I looked for the biaxial strain in the (0001) plane at which the minimum direct gap of Si5SnC6 (P3m1) reaches 2.36 eV, within 0.01 eV, by calculating it with GFN1-xTB in tblite. Only -2.4, -1.2, 0, +1.2 and +2.4 % can be used as settings.

A first run at 0 % results in 2.54 eV.

This is above the target, and a single run does not show which way to go, so I made a second run at −2.4 %. It gives 2.36 eV. This run, at −2.4 % with 2.36 eV, satisfies the target, and I stopped the search after two runs.